### Selecting from crystals that contain silicon by density

Task: among 15 crystals that contain silicon, find one whose density is 8.025 g/cm³, within 0.300 g/cm³. Candidates are computed one after another. We use PBE in VASP.

We already know the mean atomic mass of every candidate. The table lists these values.

| candidate | structure | mean atomic mass (u) |
|---|---|---|
| SiGeO4 | Cmmm | 27.45 |
| Si5Se | F-43m | 36.57 |
| Si2SnSe6 | Fm-3m | 72.08 |
| ZrSi7 | P-43m | 35.98 |
| W3SiGe | Pm-3m | 130.45 |
| BeSi | Amm2 | 18.55 |
| NbSi3 | Cu3Au type | 44.29 |
| Si2Bi2Se | P4/mmm | 110.62 |
| TaSi2 | Amm2 | 79.04 |
| Ca4SiSe2 | I-42m | 49.48 |
| Si7P | P-3m1 | 28.45 |
| Si2BiTe5 | P3m1 | 112.89 |
| Ti5Si | P4/mmm | 44.57 |
| TbW2Si3 | Cmmm | 101.81 |
| Co3NiSi8 | P4/mmm | 38.35 |

For crystals that contain silicon, mean atomic masses and densities mostly rise together in earlier results. So a higher mean atomic mass points to a higher density. The choice follows this rule.

1. The first candidate is Si5Se. Its density comes out as 3.700 g/cm³.
2. The value is too low. We choose TbW2Si3, whose mean atomic mass is higher, at 101.81 u. It returns 9.898 g/cm³.
3. A straight line through the last two results puts the target at a mean atomic mass of about 82.09 u. Among those left, TaSi2 comes nearest, at 79.04 u. It gives 7.954 g/cm³.

This crystal is the one we were looking for. The search ends.